Which of 9 films that contain phosphorus has an electron affinity of 4.02 eV, within 0.06 eV? The electron affinity is calculated for one candidate at a time, with AM05 in SIESTA. These calculations start from structures that had already been relaxed with r2SCAN. For each candidate, the band gap is already available from earlier calculations.

<table>
<tr><th>candidate</th><th>crystal structure</th><th>film</th><th>band gap (eV)</th></tr>
<tr><td>Ga2InP3(10-10)</td><td>P6_3mc</td><td>3.4 Å</td><td>2.0</td></tr>
<tr><td>BP(110)</td><td>zinc blende</td><td>16.0 Å</td><td>0.3</td></tr>
<tr><td>Al2InPN2(11-20)</td><td>P3m1</td><td>5.2 Å</td><td>0.6</td></tr>
<tr><td>AlGa4P5(11-20)</td><td>R3m</td><td>7.7 Å</td><td>1.2</td></tr>
<tr><td>Al4GaAsP4(11-20)</td><td>R3m</td><td>7.8 Å</td><td>1.3</td></tr>
<tr><td>ZnSiAsP(010)</td><td>Cc</td><td>7.7 Å</td><td>0.8</td></tr>
<tr><td>Ca2PI(11-20)</td><td>R-3m</td><td>8.6 Å</td><td>1.7</td></tr>
<tr><td>BaZn2P2(100)</td><td>I4/mmm</td><td>7.9 Å</td><td>0.3</td></tr>
<tr><td>OsP2(010)</td><td>Pnnm</td><td>11.8 Å</td><td>0.5</td></tr>
</table>

Earlier results indicate that, for films that contain phosphorus, the electron affinity is mostly smaller where the band gap is larger. The choice of candidates follows this pattern.

First in line is Ga2InP3(10-10), with a calculated value of 3.17 eV. This is too low, so a crystal with a smaller band gap is tried next: Al4GaAsP4(11-20), whose band gap is 1.3 eV. It gives 4.08 eV. This crystal meets the target within the tolerance, which ends the search after two runs.